Which pressure gives SiGe (P-6m2) a lattice parameter a of 3.9926 Å, within 0.0020 Å? Runs with GFN1-xTB in tblite 0.8.0 settle it. The available settings are 0, 0.5, 1, 1.5 and 2 GPa, and no others.

At 0 GPa, the first result is 4.0084 Å.

The current result is too high. Because pressure usually shortens the lattice parameters, the step goes to 1 GPa. It gives 3.9919 Å.

That meets the target 3.9926 Å within the tolerance. Search complete after two runs.